Crystals of four elements: a search by density

Among 9 crystals of four elements, which one has a density of 3.9 g/cm³, within 0.3 g/cm³? Calculations with PBE in VASP check one candidate at a time.

The candidates and their known mean atomic mass are listed here.

```json
[
  {"candidate": "ZnCdBi4O12 (Pm)", "mean atomic mass (u)": 66.98},
  {"candidate": "GeBi2Te2S2 (R-3m)", "mean atomic mass (u)": 115.70},
  {"candidate": "LaZnNi2Si (I4mm)", "mean atomic mass (u)": 69.95},
  {"candidate": "Zn2CdCuO4 (P3m1)", "mean atomic mass (u)": 46.34},
  {"candidate": "Sr2TaS2O2 (Imm2)", "mean atomic mass (u)": 64.62},
  {"candidate": "Al7InP4N4 (Cm)", "mean atomic mass (u)": 30.23},
  {"candidate": "Pd6SiGeSn (P-6)", "mean atomic mass (u)": 95.33},
  {"candidate": "Co2PdPtGe2 (P-6m2)", "mean atomic mass (u)": 94.10},
  {"candidate": "Si2GeSn3S12 (P1)", "mean atomic mass (u)": 48.31}
]
```

Earlier results for crystals of four elements help here. In these, the density is mostly higher when the mean atomic mass is higher.

The first candidate is LaZnNi2Si. Its density comes out as 6.8 g/cm³. The result is above the target. We pick a crystal with a lower mean atomic mass. This is Zn2CdCuO4, at 46.34 u. It gives 5.8 g/cm³. Above the target. The next candidate, Al7InP4N4, has a lower mean atomic mass of 30.23 u. It gives 3.2 g/cm³. Result: no crystal found. The runs so far and the search rule place the mean atomic mass between 30.23 u and 46.34 u. No untried candidate lies in that range. The closest value came from Al7InP4N4, with 3.2 g/cm³.